For MnAlO3 (P-1), the aim is a volume per atom of 9.35 Å³, within 0.03 Å³. The biaxial strain in the (001) plane is varied, and each setting is calculated with PBE in VASP 6.6.1. Runs can be carried out at -2.4, -1.2, 0, +1.2 and +2.4 %, and at no other setting.

Starting at 0 %, the calculation returns 9.65 Å³. The value so far is too high. It is known that stretching a crystal usually gives it more volume. The next run therefore uses -1.2 %, which gives 9.50 Å³. A linear estimate from the last two results points to about -2.4 %. The closest setting that can be used is -2.4 %. It yields 9.35 Å³. With this value the target is reached within the tolerance. The search is complete.